## Search among point defects in crystals that contain silicon for a target maximum gap near the Fermi level

This report tracks a search among 11 point defects in crystals that contain silicon for a maximum gap near the Fermi level of 5.50 eV within 0.10 eV, using PBE in CP2K, one candidate per run. The distance to the site's neighbours of each candidate is known from earlier calculations:

| candidate | crystal structure | defect | mean distance to neighbours (Å) |
|---|---|---|---|
| SiSn | P3m1 | 8.33% Al | 2.668 |
| Si4Ge5Sn | Cm | Bi-doped, cell of 30 atoms | 2.763 |
| SiGe | zinc blende | Sb-doped, cell of 32 atoms | 2.611 |
| SnSiO4 | Cmmm | Cl-doped, cell of 24 atoms | 2.178 |
| Si3N4 | I-43d | 12.5% O | 1.834 |
| SiGeN2O | P2_1 | 8.33% S | 2.310 |
| Si5Ge | P3m1 | As-doped, cell of 36 atoms | 2.443 |
| Si2Ge | Pm | 6.25% Ga | 2.431 |
| Si5GeN8 | Pm | S-doped, cell of 28 atoms | 2.218 |
| HfSiO4 | F-43m | Al-doped, cell of 24 atoms | 1.755 |
| Si3Ge3N8 | Pm | 6.25% O | 1.891 |

Earlier results show that for point defects in crystals that contain silicon the distance to the site's neighbours and the maximum gap near the Fermi level mostly move in opposite directions: a larger distance to the site's neighbours, a smaller maximum gap near the Fermi level. The choice follows this rule.

Sb-doped SiGe comes first and gives 0.52 eV.

The value falls short, so we choose a smaller distance to the site's neighbours. Al-doped HfSiO4, with 1.755 Å, gives 5.51 eV.

This crystal is therefore the one looked for. Search complete after two runs.